The goal is an in-plane stress of 6.1 GPa for YVAs2 (P4/mmm), within 0.7 GPa. We vary the biaxial strain in the (001) plane and calculate with PBEsol in VASP 6.6.1. Calculations are available only at -3, -1.5, +1.5 and +3 %.

The first run, at -1.5 %, gives -4.0 GPa. The value so far is too low. Since more stretching needs more tensile stress, the next run uses +1.5 %. It gives 3.3 GPa.

A linear estimate from the last two runs gives about +2.7 %. We run at +3 %, the closest setting, and obtain 6.0 GPa. This is within the tolerance of the target, so the search stops.